# Screening crystals of space group P2_1/m that contain oxygen by band gap

The aim is to find which of 11 crystals of space group P2_1/m that contain oxygen has a band gap of 4.0 eV to within 0.1 eV. Candidates are taken one at a time and calculated with HSE06@PBE in GPAW. Structural relaxation was done beforehand with rev-vdW-DF2.

The mean atomic mass is known beforehand for all candidates and is given in the following table.

| candidate | mean atomic mass (u) |
|---|---|
| Ge3SO6 | 35 |
| Cd3SO6 | 47 |
| Sn2PbO3 | 82 |
| SnPb2O3 | 97 |
| Ca3SO6 | 25 |
| MoO3 | 36 |
| Sn3SO6 | 48 |
| SrSnO2 | 60 |
| PdSeO3 | 47 |
| MgSnO2 | 44 |
| Pb3SO6 | 75 |

In crystals of space group P2_1/m that contain oxygen, as earlier results show, the band gap mostly decreases as the mean atomic mass becomes higher. This served as our guide in the search. Our first candidate, Cd3SO6, gives a band gap of 1.6 eV. Since the value is too low, the next choice is Ca3SO6, with a lower mean atomic mass of 25 u. Its result is 5.3 eV. The next candidate is chosen with a straight line through the last two results, which meets the target at a mean atomic mass of about 33 u. This is closest to Ge3SO6 (35 u), which gives 4.2 eV. A straight-line estimate through the latest two results gives a mean atomic mass of about 37 u. Of the candidates not yet calculated, MoO3 lies nearest, at 36 u, and yields 3.3 eV. After four runs, the search ends without a match. The results so far and the rule that guided the search both point to a wanted crystal with a mean atomic mass between 35 u and 36 u, but none of the candidates not yet tried falls in that range. The closest result was that of Ge3SO6, at 4.2 eV.